## Searching crystals that contain oxygen for a target refractive index

Among 11 crystals that contain oxygen, we want one whose refractive index comes to 1.59, within 0.04. Calculations run one candidate at a time with PBE+D3(BJ) in VASP 6.6.1. For each candidate, the band gap from earlier calculations is as follows.

```
candidate  structure  band gap (eV)
ScAlO3           R3m           2.76
LiAsO2          P4mm           1.23
AlBiO3          P4mm           1.96
ZnSn5O6           Pm           0.58
SiGeCO2       C222_1           2.12
SbAsO4        P2_1/m           3.07
RbHO          P2_1/m           3.24
Li2MgO2        P-3m1           5.24
Mg2SnPbO4       I4mm           1.37
Si3GeC2O4         C2           2.37
SnO2          P6_3mc           1.63
```

Past results for crystals that contain oxygen point the way: a larger band gap has mostly come with a lower refractive index, and the choice follows from that.

We start with ScAlO3, which gives a refractive index of 2.04. Being too high, this points towards a larger band gap. The candidate RbHO, with a band gap of 3.24 eV, gives 1.58. That fits the target of 1.59, so this crystal is the answer.